# Locating the pressure that yields a desired mean nearest-neighbour distance for InCu3 (P-3m1)

For InCu3 (P-3m1), we vary the pressure until the mean nearest-neighbour distance matches 2.5589 Å to within 0.0020 Å, calculated with WC in SIESTA. No setting other than 0, 2, 4 and 6 GPa can be sampled.

We start at 0 GPa and obtain 2.5700 Å. 4 GPa is chosen next because the value is too high and pressure usually brings the atoms closer together. This run gives 2.5483 Å. Linear estimation from the two latest runs gives about 2.0 GPa. The nearest available setting is 2 GPa, which returns 2.5596 Å. No further adjustment is required, as this result meets the tolerance.